**Search over strain along [1-100] under uniaxial stress for a target minimum direct gap in ScAlInN3 (P3m1)**

We search for the strain along [1-100] under uniaxial stress at which the minimum direct gap of ScAlInN3 (P3m1) reaches 2.46 eV within 0.02 eV, computing each run with MS2 in GPAW. A relaxation with LDA precedes these calculations and fixes the structures. We restrict the calculations to the settings -4.5, -3, -1.5 and 0 %, since the setup admits no others.

The first run, at 0 %, gives 2.66 eV. With the first setting at the edge of the range and its value too high, the search has only one direction to go. It proceeds to -1.5 %, which gives 2.56 eV. A linear estimate from the last two runs places the target near -3.0 %. We run at -3 %, the closest setting available, and obtain 2.46 eV. This is close enough to the target of 2.46 eV, and the protocol ends after three runs.